Which of 12 crystals that contain indium has a formation energy of -0.3494 eV/atom, within 0.0600 eV/atom? The formation energy is calculated for one candidate at a time, with PBE in Quantum ESPRESSO.

The table lists the candidates with their known mean atomic mass.

```json
[
  {"candidate": "YScInN3 (I4mm)", "mean atomic mass (u)": 48.5},
  {"candidate": "Sc4InN5 (I4/mmm)", "mean atomic mass (u)": 36.5},
  {"candidate": "ScGaInN3 (I4mm)", "mean atomic mass (u)": 45.3},
  {"candidate": "Al3InAs2N2 (Pm)", "mean atomic mass (u)": 46.7},
  {"candidate": "InAg2Au (P-3m1)", "mean atomic mass (u)": 131.9},
  {"candidate": "InPbTe2 (R-3m)", "mean atomic mass (u)": 144.3},
  {"candidate": "Zr4AlInC2 (P-6m2)", "mean atomic mass (u)": 66.3},
  {"candidate": "InPb (I-4m2)", "mean atomic mass (u)": 161.0},
  {"candidate": "Sc2Al3InN6 (C2/m)", "mean atomic mass (u)": 30.8},
  {"candidate": "ScAl4GaIn2N8 (Cm)", "mean atomic mass (u)": 35.3},
  {"candidate": "Y2InTlSe2O2 (Pmm2)", "mean atomic mass (u)": 85.9},
  {"candidate": "InCoAgPd3 (P3m1)", "mean atomic mass (u)": 100.1}
]
```

Earlier results for crystals that contain indium show that those with a higher mean atomic mass mostly have a higher formation energy. This trend guided the choice of candidates.

Sc2Al3InN6 is calculated first. Its formation energy comes out as -0.9688 eV/atom.

This is too low. A crystal with a higher mean atomic mass is next. This is Y2InTlSe2O2, with a mean atomic mass of 85.9 u. It gives -1.6276 eV/atom.

The result for Y2InTlSe2O2 moved away from the target. This goes against the rule of thumb. The mean atomic mass is not all that counts. The search continues. Being too low, the result points towards a higher mean atomic mass. The choice falls on InPb (161.0 u), which gives 0.1085 eV/atom.

A linear estimate from the last two results gives a mean atomic mass of about 141.2 u. The closest remaining crystal is InPbTe2, at 144.3 u. Its result is -0.3246 eV/atom.

This crystal is therefore the one sought.